We seek the thickness of a film with (101) faces that brings the net spin moment per atom of FePt (P4/mmm) to 1.650 μB, within 0.003 μB, using PBEsol calculations in VASP 6.6.1. Runs can be made only at 4.4, 8.7, 13.1 and 17.5 Å.

Run 1 (13.1 Å): 1.641 μB. The value is too low. One run does not give the direction, so a second run follows at 4.4 Å: 1.805 μB. Between 4.4 Å and 13.1 Å the result crosses the target. Run at 8.7 Å: 1.649 μB. The target is 1.650 μB, and this result is within the tolerance. Total: three runs.